The question is which of 11 films with (110) faces that contain sulfur has an ionisation energy of 4.40 eV. A tolerance of 0.07 eV is allowed. Each candidate is calculated one at a time with PBE in VASP 6.6.1.

The mean nearest-neighbour distance of every candidate is known from earlier calculations. It is shown below.

| candidate | crystal structure | film | mean nearest-neighbour distance (Å) |
|---|---|---|---|
| SnS(110) | Pnma | 3.8 Å | 2.59 |
| HfReTe2S2(110) | Imm2 | 10.5 Å | 2.52 |
| Ba2S3(110) | I4_1md | 4.3 Å | 2.64 |
| HfSnS4(110) | I4_1/a | 8.8 Å | 2.44 |
| AgPS3(110) | C2/m | 5.7 Å | 2.12 |
| Pb2SeS(110) | P4/mmm | 6.1 Å | 2.75 |
| CdS(110) | zinc blende | 16.8 Å | 2.53 |
| MgSnS2(110) | P4/mmm | 5.6 Å | 2.55 |
| InAgS2(110) | I-42d | 8.4 Å | 2.46 |
| ZnS(110) | zinc blende | 3.9 Å | 2.27 |
| Na2S(110) | antifluorite | 7.0 Å | 2.78 |

For films with (110) faces that contain sulfur, mean nearest-neighbour distances and ionisation energies mostly move in opposite directions in earlier results. So a larger mean nearest-neighbour distance points to a lower ionisation energy. The choice follows this rule.

SnS(110) is calculated first. Its ionisation energy is 5.25 eV. The result lies above the target. So we move to a larger mean nearest-neighbour distance. Na2S(110), with 2.78 Å, gives 4.45 eV. This matches the target of 4.40 eV. The crystal sought is found after two runs.